We searched for the biaxial strain in the (001) plane that brought the density of Ni2Cu3Ag (Pm) to 9.43 g/cm³, within 0.02 g/cm³, using PET-OMat-S calculations performed with UPET 0.3.1. The grid of settings comprised -1.2, 0, +1.2 and +2.4 % only.

The first run, at 0 %, gave 9.29 g/cm³.

The run so far had given a value that was too low. The next setting, −1.2 %, was taken on the side indicated because stretching a crystal usually lowers its density. It yielded 9.43 g/cm³.

The result met the target of 9.43 g/cm³ within the tolerance, so no further runs were made.